**Longitudinal speed of sound across crystals of space group P2**

I used PBEsol in the unnamed code to find which of 12 crystals of space group P2 reaches a longitudinal speed of sound of 5.9 km/s. The tolerance was 0.1 km/s, and each run covered one candidate. Each candidate's volume per atom is known from earlier calculations, as follows:

```
candidate    volume per atom (Å³)
Sc2TaNbO8                    11.5
TiVWSi6                      13.2
Si3SnO8                       8.7
TiNbWSi6                     13.8
Zn6TeSe3S2                   20.0
HfSiO4                       15.5
Zr2Si3GeO12                  15.0
Al2Ga2Sb2PN                  21.0
ZrTaMoSi6                    14.5
LuTa2InO8                    12.2
TaNbGa2O8                    10.6
HfTiWSi6                     14.2
```

Earlier results for crystals of space group P2 show that those with a larger volume per atom mostly have a lower longitudinal speed of sound. I used that to choose among the candidates.

I started with Zr2Si3GeO12, which gives 4.9 km/s. That is too low. So the next candidate has a smaller volume per atom: TiVWSi6, at 13.2 Å³. It gives 7.9 km/s. The last two results, on a straight line, reach the target at a volume per atom near 14.4 Å³. Among the candidates left, ZrTaMoSi6 is nearest with 14.5 Å³. It comes out at 7.4 km/s. I stopped the search after three runs without a match. We were aiming for 5.9 km/s. The results and the search rule put the wanted volume per atom between 14.5 Å³ and 15.0 Å³. No candidate left untried has a volume per atom in that window. The closest was Zr2Si3GeO12, with 4.9 km/s.